Tuning the volume per atom of Mg2GeO4 (spinel) by biaxial strain in the (001) plane

Target: volume per atom of Mg2GeO4 (spinel) equal to 10.564 Å³, tolerance 0.020 Å³. Variable: biaxial strain in the (001) plane. Method: rigid-ion Morse. Program: LAMMPS. Runs are available only at the following settings: 0, +0.75, +1.5 and +2.25 %.

Starting at 0 %, the result is 10.368 Å³. The current result is too low. It is known that stretching a crystal usually gives it more volume. Accordingly, +1.5 % is chosen next. Result: 10.526 Å³. The last step went in the right direction but not far enough. The next run is at +2.25 %, further on, and gives 10.606 Å³. +1.5 % and +2.25 % are neighbouring settings, and the target of 10.564 Å³ lies between their results. Neither result is within the tolerance. The closer one is obtained with +1.5 %: 10.526 Å³. Linear interpolation between the two results reaches the target at about +1.86 %.